# Tuning the minimum direct gap of CaF2 (fluorite) through the biaxial strain in the (001) plane

The target for CaF2 (fluorite) is a minimum direct gap of 7.400 eV, within 0.050 eV. The setting to find is the biaxial strain in the (001) plane, and LDA calculations in CP2K 2026.2 are used for it. Calculations can be done at 0, +1.5, +3 and +4.5 % and at no other setting.

At 0 %, the result is 7.547 eV.

We started at the end of the range, and the result came out too high. That leaves settings on one side only. Next is +1.5 %, which gives 7.278 eV.

The search ends without a match. The target of 7.400 eV falls between the results for 0 % and +1.5 %, two neighbouring settings, and neither result is close enough. +1.5 % comes nearest with 7.278 eV. Interpolating linearly puts the target at about +0.8 %.